The aim is to find the pressure that brings the c-axis lattice thermal conductivity at 300 K of GaAlN2 (P3m1) to 127.37 W/(m K), to within 1.00 W/(m K). Each run is a calculation with PET-OMAD-S in UPET. Calculations are available only at 0, 3, 6, 9 and 12 GPa.

The first run, at 12 GPa, gives 137.74 W/(m K). At the first setting, which lies at the edge of the range, the value was too high. The search continues on the only side left, with 6 GPa, and the result is 127.47 W/(m K). This meets the target of 127.37 W/(m K) within the tolerance, which ends the search.